The question here is which strain along [0001] under uniaxial stress gives Al7As6P (R3m) a mean nearest-neighbour distance of 2.462 Å, within 0.001 Å, and we settled it with PBE calculations in the unnamed code. Calculations are available only at -1.2, 0, +1.2 and +2.4 %, so the answer is limited to these settings.

At 0 %, the starting point, the result is 2.457 Å.

So far the result is too low. Because stretching a crystal usually moves its atoms apart, the search continued with +2.4 % and obtained 2.467 Å.

From a straight line through the two latest points, the target should lie at about +1.2 %. The closest setting, +1.2 %, gives 2.462 Å.

This lies within the tolerance around the target of 2.462 Å, so the search ends after three runs.

Taken together, the runs described above are shown in the table below in the sequence in which they were done.

| strain (%) | mean nearest-neighbour distance (Å) |
|---|---|
| 0 | 2.457 |
| 2.4 | 2.467 |
| 1.2 | 2.462 |